Finding the wanted elastic constant C12 among crystals of the Cu3Au type

Which of 11 crystals of the Cu3Au type has an elastic constant C12 of 162 GPa, within 6 GPa? We calculate the elastic constant C12 for one candidate at a time with AM05 in SIESTA. The table below lists the mean nearest-neighbour distance of each candidate from earlier calculations.

```
candidate  mean nearest-neighbour distance (Å)
Co3Au                                    2.573
NaCd3                                    3.141
NaPb3                                    3.460
AuPt3                                    2.797
InAg3                                    2.948
NaIn3                                    3.287
Fe3Au                                    2.623
Cu3Ag                                    2.618
NaSn3                                    3.327
Ag3Au                                    2.883
Ni3Au                                    2.569
```

Earlier results for crystals of the Cu3Au type suggest a rule. Those with a larger mean nearest-neighbour distance mostly show a lower elastic constant C12, and this steers the choice.

We start with Ni3Au and obtain an elastic constant C12 of 181 GPa.

This is too high, so the next candidate has a larger mean nearest-neighbour distance: Fe3Au, with 2.623 Å. It gives 162 GPa.

The search ends with this crystal, which meets the target after two runs.